Point defects in crystals that contain nitrogen: picking a crystal by its change in volume per atom

Find one of 10 point defects in crystals that contain nitrogen whose change in volume per atom is -4.46 %, within 0.07 %. You compute the candidates one after another using PBEsol in VASP. The table below lists the distance to the site's neighbours of each candidate, taken from earlier calculations.

```
candidate  crystal structure                      defect  mean distance to neighbours (Å)
Al5InN6                 P3m1                    6.67% Mg                            2.057
GaB4P2N3                 R3m  Al-doped, cell of 40 atoms                            1.824
TiSi5N8                   Pm   C-doped, cell of 28 atoms                            1.864
B3PN2                   P3m1                       25% O                            1.801
ZrHf4N5                 R-3m   C-doped, cell of 30 atoms                            2.232
Ti4C3N                 Pm-3m   V-doped, cell of 32 atoms                            2.110
MgGeN2                   R3m   C-doped, cell of 28 atoms                            2.015
TaNb3CN3                Pmm2                     8.33% O                            2.256
YSc2N3                  P2/m                    8.33% Ge                            2.539
B4PN3                   Pmm2   C-doped, cell of 32 atoms                            1.628
```

Among point defects in crystals that contain nitrogen, those with a larger distance to the site's neighbours mostly have a larger change in volume per atom in earlier results, and this guides our choice.

You start with YSc2N3 with 8.33% Ge, which gives 5.47 %. That is too high, so the next candidate has a smaller distance to the site's neighbours: C-doped B4PN3, with 1.628 Å. It gives -4.47 %. The value is close enough to -4.46 %, so this crystal is the answer.